# Selecting from crystals of space group P3m1 by density

Which of 13 crystals of space group P3m1 has a density of 5.04 g/cm³, within 0.10 g/cm³? We calculate the density for one candidate at a time, with SevenNet-0 in SevenNet.

The mean atomic mass needs no new calculation. The table shows it for each candidate.

| candidate | mean atomic mass (u) |
|---|---|
| MgZn5Cd2Se8 | 75 |
| MgSnPbSe3 | 98 |
| GaInSbP | 84 |
| ZnHgSe2 | 106 |
| ScAl3N4 | 23 |
| Li3LaSeC | 42 |
| ScAlIn2N4 | 45 |
| Al5GaAs6 | 55 |
| Al4As3P | 45 |
| Al3SbP2 | 44 |
| MnZn4S5 | 48 |
| NiPtRu2 | 114 |
| MgHgNF | 64 |

Among crystals of space group P3m1, a higher mean atomic mass mostly goes with a higher density, as earlier results show. This guides our next pick. Candidate one is MgSnPbSe3. The calculation gives 6.18 g/cm³. We need a lower value, so we move to a lower mean atomic mass. GaInSbP has 84 u and gives 4.98 g/cm³. This crystal fits the target of 5.04 g/cm³. We end the search here.